### Search over biaxial strain in the (100) plane for a target volume per atom of TaNbP2 (Imm2)

At which biaxial strain in the (100) plane does TaNbP2 (Imm2) reach a volume per atom of 15.73 Å³, within 0.03 Å³? This is determined by calculations with PET-OMat-S+D3(BJ) in UPET. No runs are provided outside the set 0, +1, +2 and +3 %.

A first calculation at 0 % gives 15.54 Å³. Value so far: too low. Physically, stretching a crystal usually gives it more volume. The search therefore moves to +2 %, with the result 15.88 Å³. Fitting a straight line to the last two results puts the target near +1.1 %. The run at +1 %, the closest available setting, gives 15.71 Å³. With 15.71 Å³ at +1 %, the target of 15.73 Å³ is met after three runs.